At which thickness of a film with (110) faces does the electron affinity of LiPS3 (C2/m) come to 4.334 eV, within 0.008 eV? We answer this with calculations using PBE in GPAW 26.7.0. Calculations were possible only at 5.6, 11.3, 16.9 and 22.5 Å.

We start at 16.9 Å, which gives 4.465 eV.
The value is above the target. With only one run we cannot tell which direction helps, so we try 22.5 Å as well, which gives 4.503 eV.
The last change took us further from the target, so 11.3 Å, on the other side, comes next. It gives 4.361 eV.
The step helped but fell short, so we push on to 5.6 Å. The result is 4.337 eV.
The result is within the tolerance, so the search is complete after four runs in total.